The question is at which biaxial strain in the (0001) plane the density of Si3GeSn2C4 (R3m) reaches 4.90 g/cm³, within 0.01 g/cm³. We answer it with MACE-MPA-0 calculations in MACE. The set of possible runs is limited to -0.5, 0, +0.5 and +1 %.

So first we try 0 %. That gives 4.96 g/cm³. The current value is too high. It is known that stretching a crystal usually lowers its density. Following that, the next setting is +1 %, with a result of 4.90 g/cm³. So the result falls within the tolerance, and the search is finished after two runs.